Using UPET with PET-MAD-S 1.6, we search for the biaxial strain in the (0001) plane at which the volume per atom of Sc2Zn2P2C (P-6m2) comes to 16.3 Å³ within 0.1 Å³. Runs can be carried out at -3.6, -2.4, -1.2 and 0 % but not in between or beyond these settings.

We start at 0 %, which gives 16.9 Å³.

It is well established that stretching a crystal usually gives it more volume. With the current value too high, the sensible next choice is −2.4 %, and it yields 16.3 Å³. This meets the tolerance, and the search ends here, having taken two runs in total.